Finding a target elastic constant C44 among crystals that contain tin

Among 12 crystals that contain tin, which one has an elastic constant C44 of 12 GPa, within 2 GPa? I find out with SevenNet-0 calculations in SevenNet, one crystal at a time. Before starting, I list the volume per atom of the candidates, which earlier calculations have already provided.

\begin{tabular}{lrr}
\hline
candidate & structure & volume per atom (Å³) \\
\hline
Nb4NiSn & P4/mcc & 17.8 \\
Fe2SnPbO6 & P4/mmm & 11.9 \\
Ca3SnS & Pm-3m & 29.7 \\
Si3Ge5Sn2 & P3m1 & 24.8 \\
Si6GeSnC6 & R3m & 12.5 \\
Sn3Sb & I-42d & 29.0 \\
GeSn6C5 & P3m1 & 18.1 \\
SrCaSn2O6 & P4/mmm & 13.7 \\
SnTe & rock salt & 32.9 \\
HfSi2SnO8 & I-4 & 10.0 \\
LiSn2BiO6 & R3 & 13.0 \\
Si3SnC2 & P3m1 & 15.6 \\
\hline
\end{tabular}

Among crystals that contain tin, earlier results show that a larger volume per atom mostly comes with a lower elastic constant C44. So I use the volume per atom to decide which candidate to try.

I start with LiSn2BiO6. The calculation gives 54 GPa. Too high. The next candidate should have a larger volume per atom, so I pick Sn3Sb (29.0 Å³), which gives 2 GPa. The last two results, joined by a straight line, point to a volume per atom of about 25.9 Å³. I pick Si3Ge5Sn2, the nearest remaining candidate with 24.8 Å³, which gives 11 GPa. This is the crystal I was looking for, so the search ends after three runs.